Searching among bismuth-doped crystals for a target substitution energy

Among 13 bismuth-doped crystals, one is sought with a substitution energy of 8.3 eV, within 0.3 eV. Since each substitution energy must be calculated with PBEsol in the unnamed plane-wave code, the candidates are taken one by one. The following table gives the change in volume per atom of the candidates, as obtained in earlier calculations.

| candidate | crystal structure | defect | change in volume (%) |
|---|---|---|---|
| GeSn2Te4 | P-1 | Bi-doped, cell of 35 atoms | 0.83 |
| W2Mo3Si3 | Ibam | Bi-doped, cell of 32 atoms | 3.08 |
| CrNiSe2 | P-3m1 | Bi-doped, cell of 36 atoms | 1.61 |
| Hf4TiC2N3 | R3m | Bi-doped, cell of 30 atoms | 2.53 |
| Al2Ga4SbAs5 | Pm | Bi-doped, cell of 48 atoms | 0.56 |
| Si2Ge3Sn | P3m1 | Bi-doped, cell of 24 atoms | 1.29 |
| RhSn2 | I4/mcm | Bi-doped, cell of 24 atoms | 1.03 |
| TiSi2 | Fddd | Bi-doped, cell of 36 atoms | 3.96 |
| ThRu2Ge2 | I4/mmm | Bi-doped, cell of 25 atoms | 2.68 |
| Ti2Si3Ge | P2 | Bi-doped, cell of 36 atoms | 2.30 |
| Hf2Ti5N7 | C2/m | Bi-doped, cell of 28 atoms | 4.83 |
| Ga5As3P2 | R3m | Bi-doped, cell of 40 atoms | 1.78 |
| Ti3MoCN3 | Amm2 | Bi-doped, cell of 32 atoms | 4.12 |

Among bismuth-doped crystals, a larger change in volume per atom has mostly been found together with a higher substitution energy in earlier results. The search makes use of this.

The search opens with Bi-doped Ga5As3P2. Its substitution energy is 1.4 eV. Since the value lies below the target, Bi-doped Hf2Ti5N7 follows, with its larger change in volume per atom of 4.83 %. It yields 8.2 eV. Since this is within the tolerance, this crystal is the one that was looked for.